## Search over strain along [0001] under uniaxial stress for the maximum atomic spin moment of NiCu (R-3m)

Goal: find the strain along [0001] under uniaxial stress at which NiCu (R-3m) has a maximum atomic spin moment of 0.14 μB, within 0.01 μB. We use PBEsol calculations in VASP. The data set covers -1.5, 0, +1.5 and +3 % and no other settings.

The first run, at 0 %, gives 0.09 μB.
The result is below the target. A second run at +3 % shows the direction. It gives 0.14 μB.
The result is within the tolerance, so no further run is needed.